Using PET-OMat-S in UPET, we look for the pressure at which Ti3NbSi2Ge2 (Pmmm) reaches a lattice parameter b of 4.567 Å, allowing a deviation of 0.007 Å. The calculations can only be run at the following settings: 0, 2.5, 5 and 7.5 GPa.

At 7.5 GPa, the starting point, the result is 4.419 Å. Our current result is too low. We know from physics that pressure usually shortens the lattice parameters. This points to 2.5 GPa as the next setting, and the calculation gives 4.509 Å. Drawing a straight line through the last two results, we expect the target near -0.7 GPa. We run the closest available setting, 0 GPa, and obtain 4.567 Å. This result is close enough to the target of 4.567 Å, and the search stops after three runs.